The maximum zone-centre phonon frequency without LO shift of crystals with the half-Heusler structure and the choice of one crystal to match a target

Out of 11 crystals with the half-Heusler structure, the aim was to find one with a maximum zone-centre phonon frequency without LO shift of 250.75 cm⁻¹, allowing 7.00 cm⁻¹. Candidates were calculated one after another with PBEsol in CP2K.

Earlier calculations had given the bulk modulus for every candidate. These values are collected in the following table.

```
candidate,bulk modulus (GPa)
VNiAs,154
LuPdSb,103
TaCoSn,173
VFeP,234
VCoSi,211
NbCoSi,208
YPtP,122
TiCoSi,174
TaCoSi,221
CaAuAs,70
CaAuSb,65
```

The choice was guided by earlier results for crystals with the half-Heusler structure: among them, a higher bulk modulus mostly came with a higher maximum zone-centre phonon frequency without LO shift.

A first run was made for CaAuSb, giving 197.69 cm⁻¹.

The value lay below the target, so the search moved to a higher bulk modulus. For LuPdSb, with 103 GPa, the calculation gave 164.99 cm⁻¹.

The result for LuPdSb moved away from the target, against the rule of thumb, so bulk modulus was not all that counted. The search went on. Since the value was below the target, the search moved to a higher bulk modulus with TaCoSn, at 173 GPa, which gave 255.58 cm⁻¹.

The result was within the tolerance of the target, which identified this crystal as the one sought.